**Screening crystals that contain arsenic for a target minimum direct gap**

The aim is to identify, among 14 crystals that contain arsenic, a crystal whose minimum direct gap is 1.54 eV within 0.05 eV. Candidates are calculated sequentially with LAK, using VASP. Structural relaxation preceded the calculations and was carried out with PBEsol.

Known values of the mean atomic mass are available for all candidates and are given in the following table.

```
candidate   structure  mean atomic mass (u)
Al4Sb3As          R3m                    69
GaIn3AsP3         R3m                    73
NaBeAs       P6_3/mmc                    36
AlIn6As3P4        R3m                    76
Ga3In4AsP6        R3m                    66
Al2AsP          F-43m                    40
Mg3As2          P-3m1                    45
AlIn2As3         Imm2                    80
AlGaSbAs          R3m                    73
AlIn4As3P2         C2                    77
AlIn4As5           Cm                    86
AlInSbAs         Pmm2                    85
RbYMg4As4        P2/m                    57
In2BAsP2        I-4m2                    63
```

Earlier results for crystals that contain arsenic show that those with a higher mean atomic mass mostly have a smaller minimum direct gap. This guides the choice of candidates.

The first calculation, for Ga3In4AsP6, gives 1.07 eV. As the result lies below the target, Mg3As2 is chosen next for its lower mean atomic mass of 45 u. It yields 2.11 eV. A linear estimate from the last two results puts the target near a mean atomic mass of 57 u. The nearest remaining candidate is RbYMg4As4 (57 u), which yields 1.39 eV. The search ends without a match. Given the results so far and the rule that guided the search, the wanted crystal should have a mean atomic mass between 45 u and 57 u, yet none of the untried candidates falls in that interval. The closest result was that of RbYMg4As4, at 1.39 eV.